For ZnP4 (P4_12_12), the question was which strain along [100] under uniaxial stress would bring the transverse strain to −0.42 %, within 0.07 %. Runs with MACE-MPA-0 in MACE 0.3.16 were made to settle it. Calculations were limited to the settings -2.4, -1.2, +1.2 and +2.4 %.

At −2.4 %, the first calculation gave 1.03 %. Given a value that was too high, and given that a crystal that is stretched in one direction usually shrinks across it, the search moved to +1.2 %. The calculation returned −0.12 %.

A straight line through the last two runs reached the target at about +2.1 %. The nearest available setting was +2.4 %, which gave −0.44 %. The result was close enough to −0.42 %, within the tolerance, and the search stopped here.